We want a crystal with an ionisation energy of 5.7 eV, give or take 0.1 eV, from a set of 8 sheets that contain bismuth. Each candidate gets its own rev-vdW-DF2 calculation in VASP 6.6.1.

For reference, the table below gives the band gap of the candidates, taken from earlier calculations.

| candidate | form | band gap (eV) |
|---|---|---|
| SnBiSbTe4 | turned 180°, Te over a deeper Te | 0.494 |
| Bi2Sb2Te5Se | 3 layers | 0.247 |
| MnBi2S4 | single layer | 0.894 |
| BiIO | single layer | 1.508 |
| BiBrO | single layer | 2.426 |
| AgBiP2Se6 | 2 layers | 1.255 |
| BiClO | single layer | 2.752 |
| ZnBi2Te4 | 2 layers | 0.330 |

In earlier results for sheets that contain bismuth, the ionisation energy was mostly higher where the band gap was larger. This helps decide which candidate to try.

1. The search opens with SnBiSbTe4, whose ionisation energy is 5.0 eV.
2. Since the result is too low, we turn to AgBiP2Se6, which has a larger band gap (1.255 eV). It gives 5.7 eV.

This is the crystal we were looking for, so the search stops here.